Calculations with PBE+D3 in CP2K were run one candidate at a time to find which of 11 crystals that contain gallium gives a mean nearest-neighbour distance of 2.5282 Å within 0.0300 Å.

The table below gives the known mean atomic mass for every candidate.

```
candidate          mean atomic mass (u)
Ga5Sb4P (R3m)                        87
Ga6InSb5As2 (R3m)                    92
AlGaSbN (R3m)                        58
AlGaO3 (R3c)                         29
AlGaBi2 (P-4m2)                     129
Ga3SbAs2 (I-4m2)                     80
AlGaInP3 (P3m1)                      51
AlGaSbP (R3m)                        62
Ga2InBiO6 (R3)                       56
Ga3InAs4 (Amm2)                      78
AlGaInN3 (P3m1)                      42
```

The candidates were ordered using a trend found in earlier results for crystals that contain gallium: those with a higher mean atomic mass mostly had a larger mean nearest-neighbour distance.

1. Run one was done for AlGaSbN and gave 2.1249 Å.
2. The value was below the target. Ga6InSb5As2 followed, with a higher mean atomic mass of 92 u, and yielded 2.6174 Å.
3. A linear estimate from the last two results placed the target near a mean atomic mass of 86 u. The closest remaining candidate, Ga5Sb4P at 87 u, returned 2.5828 Å.
4. Too high. The next candidate, Ga3SbAs2, had a lower mean atomic mass (80 u) and gave 2.5277 Å.

This crystal fulfilled the target, 2.5282 Å, and the search ended after four runs.